## Crystals of space group P2/m that contain oxygen: selection of a candidate by shear modulus

The task is to identify which of 11 crystals of space group P2/m that contain oxygen has a shear modulus of 102 GPa, within 4 GPa. The shear modulus is calculated with PBEsol in VASP, one candidate at a time.

The table below lists the formation energy of the candidates, taken from earlier calculations.

```
candidate,formation energy (eV/atom)
SiGe2SnO8,-1.971
MgZn4CdO6,-1.531
GaInCu2O4,-1.269
Mg4ZrSnO8,-2.690
Mg4GeSnO8,-2.366
Li2GaInO4,-1.907
ZrSi2GeO8,-2.610
ZrHf3O8,-3.597
SiGeSn2O8,-1.948
KYSO,-2.258
ScInCu2O4,-1.789
```

Earlier results for crystals of space group P2/m that contain oxygen show that those with a higher formation energy mostly have a lower shear modulus. This guides the choice of candidates.

Starting with Mg4GeSnO8, one obtains a shear modulus of 91 GPa. The value is below the target. A lower formation energy is therefore sought, and Mg4ZrSnO8 (-2.690 eV/atom) is calculated next, giving 81 GPa. Contrary to expectation, the result for Mg4ZrSnO8 moves away from the target. Since the formation energy does not account for everything, the search is continued. Since the result is too low, the search moves to a lower formation energy. The candidate ZrHf3O8, whose formation energy is -3.597 eV/atom, gives 103 GPa. The search among the crystals is therefore complete, with this crystal meeting the target of 102 GPa.